The question here is at which share of Ga replaced by Al the density of Ga6SbAs3P2 (Cm) reaches 4.238 g/cm³, within 0.080 g/cm³, and calculations with PET-MAD-S 1.6 in UPET 0.3.1 are used to answer it. Only the settings 0, 33.3, 50, 83.3 and 100 % are open to calculation, which means that the value in question has to be located within this fixed set.

A first calculation at 33.3 % yields 4.472 g/cm³. The value so far lies above the target, but one run alone does not reveal the direction in which to move, so a second is made at 83.3 %, giving 3.674 g/cm³. On a linear estimate based on the last two runs the target lies at roughly 48 %. Of the settings available, 50 % comes closest, and there the result is 4.208 g/cm³. That is close enough to 4.238 g/cm³, so no further run is needed.